The task: find the biaxial strain in the (001) plane that gives Rb2KInF6 (Fm-3m) a band gap of 5.37 eV, within 0.01 eV. We calculate with PBE in CP2K 2026.2. Before these calculations we relax all structures with r2SCAN. We restrict the search to the settings we can compute, which are 0, +1.2, +2.4 and +3.6 %.

Run one uses 0 % and yields 5.50 eV. The first run used a setting at one end of the range and gave a value that is too high. Only settings on one side remain. The next run therefore uses +1.2 %, which gives 5.43 eV. We draw a straight line through the last two results. It hits the target near +2.2 %. We run at +2.4 %, the closest setting, and get 5.37 eV. We are within the tolerance now, and the search stops after three runs.